**Looking through sheets that contain sulfur for a wanted electron affinity**

Candidates: 13 sheets that contain sulfur. Wanted: an electron affinity of 5.68 eV, allowing 0.08 eV. Each is calculated in turn with PBEsol in VASP 6.6.1. These calculations use geometries relaxed earlier with PBE. Earlier calculations already give the band gap of every candidate. Listed below.

```
candidate,band gap (eV)
ZrSn3S8,0.7
Ge4SeS3,1.4
Ga2In4Se3S3,1.4
Ga3TeSeS,1.6
Hf4Se7S,0.6
Sn2Se3S,0.8
WMoSe2S2,1.5
GeSnSe2S2,0.3
PtSnSe3S,0.8
Sn4TeSeS2,0.6
HfSeS,0.8
InS,1.9
Ga6Te2Se3S,1.6
```

Guide for the search: among sheets that contain sulfur, the band gap and the electron affinity have mostly moved in opposite directions in earlier results, a larger band gap going with a smaller electron affinity. Began with Ga3TeSeS and got 4.09 eV. The value is too low, so the next pick has a smaller band gap. Sn4TeSeS2, with 0.6 eV, gives 3.61 eV. Against the rule of thumb, Sn4TeSeS2 ends up further from the target. Evidently the band gap alone does not decide it. Continuing the search. Going to a smaller band gap because the value is too low: GeSnSe2S2, band gap 0.3 eV, result 5.66 eV. This crystal meets the target of 5.68 eV. Search ended after three runs.